The task is to pick, from 10 crystals with the half-Heusler structure, a crystal with a band gap of 1.77 eV within 0.05 eV. We calculate the band gap with HSE03 in VASP 6.6.1, one candidate at a time. The crystal structures had been relaxed beforehand with PBEsol. The candidates and their known mean atomic mass are these:

```
candidate  mean atomic mass (u)
HfNiGe                    103.3
ZrPtGe                    119.6
LiZnN                      28.8
HfPdSi                    104.3
LuPdSb                    134.4
YPtSb                     135.2
ZrPdSi                     75.2
ZrNiGe                     74.2
LiMgAs                     35.4
LuPtSb                    163.9
```

For crystals with the half-Heusler structure, a higher mean atomic mass mostly goes with a smaller band gap, as earlier results show. We use this to choose among the candidates.

The search opens with ZrNiGe, whose band gap is 0.72 eV. That falls short, so a crystal with a lower mean atomic mass is next. For LiZnN, with a mean atomic mass of 28.8 u, we find 1.76 eV. The result agrees with 1.77 eV within the tolerance, so this is the crystal that was sought.